We search for the pressure at which the density of Ba2SnO4 (I4/mmm) equals 6.73 g/cm³ within 0.01 g/cm³, using rigid-ion Morse in LAMMPS. Runs can only be done at 0, 1.5, 3 and 4.5 GPa. Nothing in between is available.

The search begins at 3 GPa, with a result of 6.82 g/cm³.

So far the result is too high. It is known that pressure raises the density. This points to 0 GPa as the next setting, and it gives 6.63 g/cm³.

From a linear estimate through the last two points, the target lies near 1.6 GPa. The closest available setting, 1.5 GPa, yields 6.73 g/cm³.

This meets the tolerance, which ends the search after three runs.